RbYCdN2 (P222): reaching a target density by varying the biaxial strain in the (100) plane

This entry searches for the biaxial strain in the (100) plane at which RbYCdN2 (P222) has a density of 4.455 g/cm³, within 0.020 g/cm³. All runs use PET-OMAD-S in UPET. Runs are available only at -2.4, -1.2, 0, +1.2 and +2.4 %.

At 0 %, the first run gives 4.358 g/cm³.
So far the value is too low. The search moves to −2.4 % because stretching a crystal usually lowers its density. Result: 4.560 g/cm³.
By a straight line through the last two results, the target lies near −1.2 %. So the next run is at −1.2 %. It gives 4.458 g/cm³.
This meets the target. At −1.2 % the value is 4.458 g/cm³. The search took three runs.